Choosing the share of Si replaced by As that gives Ti3TaSi4 (Pmmm) a wanted lattice parameter b

Here the task is to find which share of Si replaced by As gives Ti3TaSi4 (Pmmm) a lattice parameter b of 4.5003 Å, within 0.0100 Å, and PBE calculations in VASP do the work. What we have to work with is a fixed set of settings, namely 0, 6.25, 12.5 and 25 %.

Beginning at 12.5 %, the result is 4.5471 Å. We're too high, and we need a second point to see the trend, so we run at 0 %. The result is 4.4031 Å. From the last two runs, a straight line suggests about 8.4 %. So 6.25 % is next, being the nearest we have, and it comes out at 4.4956 Å. So we have hit the target of 4.5003 Å within the tolerance, and it took three runs in total.